**Screening of crystals that contain titanium for a wanted refractive index at 589 nm with excitons**

To identify which of 10 crystals that contain titanium reaches a refractive index at 589 nm with excitons of 2.480, within 0.030, the candidates are calculated in turn with G0W0+BSE in VASP. Prior to these calculations, the structures had been relaxed with HSE06.

The table below lists the energy of the first bright exciton of the candidates as known from earlier calculations.

```
candidate,structure,first bright exciton (eV)
PbTiO3,P4mm,4.67
Li8TiSnO8,Amm2,4.77
TiSi3O8,P3m1,5.53
TiSiO4,F-43m,5.74
TiO2,Pnma,3.69
Zr3TiO8,I-42m,4.96
TiSiO4,P6_3mc,5.86
Ti3SiO8,P3m1,5.50
Ca2Ti2SO5,Fmm2,4.16
TiO2,P6_3/mmc,5.33
```

Earlier results for crystals that contain titanium show that a higher energy of the first bright exciton mostly goes with a lower refractive index at 589 nm with excitons. This is used to guide the choice.

For TiSiO4 (P6_3mc), taken first, the refractive index at 589 nm with excitons is found to be 1.603. As the value is too low, Ca2Ti2SO5 is calculated next, its energy of the first bright exciton being lower at 4.16 eV. The result is 2.107. The result falls short of the target, and a candidate with a lower energy of the first bright exciton is therefore chosen, namely TiO2 (Pnma) (3.69 eV). It yields 2.492. This crystal matches the target of 2.480, and the search is stopped.